We look for a crystal among 13 crystals that contain selenium with a mean nearest-neighbour distance of 2.317 Å, to within 0.030 Å. Each run covers one candidate, with PET-OMat-S in UPET 0.3.1. The mean atomic mass is available for all candidates:

| candidate | mean atomic mass (u) |
|---|---|
| ZnSnPbSe3 (P3m1) | 104.7 |
| Mg2Cd2HgSe5 (P3m1) | 86.9 |
| Zn5SeS4 (I-4m2) | 53.4 |
| Pb5SeS4 (I-4m2) | 124.3 |
| Cd5SnSe4S2 (P3m1) | 88.4 |
| Zn7Te5Se2 (R3m) | 89.5 |
| TaVTeSe7 (P1) | 91.2 |
| Ba2SeS (P4/mmm) | 96.4 |
| MgCd2HgSe2S2 (Pm) | 84.0 |
| Pb2TeSe (C2/m) | 155.2 |
| Cu3AsSeS3 (R3m) | 55.1 |
| LiCrSeS (R3m) | 42.5 |
| FeSe (wurtzite) | 67.4 |

In earlier results for crystals that contain selenium, the mean nearest-neighbour distance is mostly larger where the mean atomic mass is higher. This is used to pick candidates.

FeSe comes first and gives 2.406 Å. The result is above the target, so the next candidate has a lower mean atomic mass. Cu3AsSeS3, at 55.1 u, gives 2.307 Å. This crystal is therefore the one looked for. Search complete after two runs.